Which of 14 crystals of space group Pmm2 has a longitudinal speed of sound of 9.4 km/s, within 0.2 km/s? To find out, we calculate the longitudinal speed of sound with PET-MAD-S 1.6 in UPET 0.3.1, one candidate at a time.

Earlier calculations already give the mean nearest-neighbour distance of each candidate, as listed below.

| candidate | mean nearest-neighbour distance (Å) |
|---|---|
| AlGaPN | 2.066 |
| AlGaAsN | 2.096 |
| Ta2SiC | 2.353 |
| WMoSiN | 2.266 |
| Si3SnC4 | 1.920 |
| Mg3CdTe3S | 2.648 |
| Zn4TeSe2S | 2.426 |
| GaIn3Sb2As2 | 2.625 |
| Ag2AuPd | 2.832 |
| Mg3Zn5Te8 | 2.677 |
| AlGaSbN | 2.132 |
| ZrHf2TiN4 | 2.217 |
| TaVP2 | 2.445 |
| ZrWS2 | 2.516 |

Among crystals of space group Pmm2, a larger mean nearest-neighbour distance has mostly gone together with a lower longitudinal speed of sound in earlier results. That helps decide which candidate to try.

First up is Mg3Zn5Te8, and its longitudinal speed of sound is 3.7 km/s. That falls short of the target, which points to a smaller mean nearest-neighbour distance. The choice is Si3SnC4, with a mean nearest-neighbour distance of 1.920 Å, and it comes out at 9.4 km/s. This is the crystal we were looking for.